For Si2GeO6 (C222), the aim is a volume per atom of 14.847 Å³ within 0.007 Å³. The strain along [100] under uniaxial stress is varied, and each setting is calculated with PBE in VASP. Only the settings -1, 0, +1 and +2 % were available for the runs.

The first run, at 0 %, gives 14.893 Å³. With the value too high, the choice of the next setting follows from the fact that stretching a crystal usually gives it more volume. Accordingly, -1 % is tried next, and it yields 14.847 Å³. This is within the tolerance, and the search ends with two runs in total.